### Locating a specified electron affinity among films that contain antimony

Target: an electron affinity of 4.212 eV, within 0.020 eV, among 12 films that contain antimony. Each candidate is calculated with LDA in GPAW, one after the other. Before these calculations, all structures had been relaxed with r2SCAN. Earlier calculations provide the band gap for the candidates as follows.

```
candidate          crystal structure                     film  band gap (eV)
Al2GaSb3(11-20)                 P3m1                    8.7 Å          0.730
Al3SbAs2(110)                      –  12 Å, Sb at the surface          0.488
AlGa2SbAs2(11-20)               P3m1                    8.2 Å          0.866
Ga3In3Sb2As4(010)                 Cm                   19.2 Å          0.222
Ge2Sb2Te5(010)                    Cm                   12.0 Å          0.498
AlGa2Sb3(11-20)                 P3m1                    4.4 Å          1.137
SbAs(11-20)                      R3m                    6.1 Å          0.461
AgSbSe(010)                     Pnma                    4.3 Å          0.417
CdSb(001)                       Pbca                    8.5 Å          0.750
BSbO4(100)                       I-4                    7.2 Å          2.645
InSb(110)                zinc blende                   11.6 Å          0.510
AlSb(11-20)                 wurtzite                   13.0 Å          1.046
```

Among films that contain antimony, a larger band gap mostly goes with a smaller electron affinity, according to earlier results. This guides the choice of candidates.

The search starts with CdSb(001), which gives 4.005 eV. Since the value is below the target, a crystal with a smaller band gap is chosen next. This is Ga3In3Sb2As4(010), at 0.222 eV, and it gives 4.425 eV. From the last two results, a linear estimate puts the target at about 0.490 eV in band gap. Among those left, Al3SbAs2(110) is nearest at 0.488 eV, and its result is 4.299 eV. Drawing a straight line through the last two results places the target near a band gap of 0.672 eV. Next is Al2GaSb3(11-20) (0.730 eV), which gives 4.252 eV. The search ends without a match. Based on the results so far and the rule that guided the search, the wanted crystal should have a band gap between 0.730 eV and 0.750 eV, but none of the untried candidates falls in this range. The closest result came from Al2GaSb3(11-20), with 4.252 eV.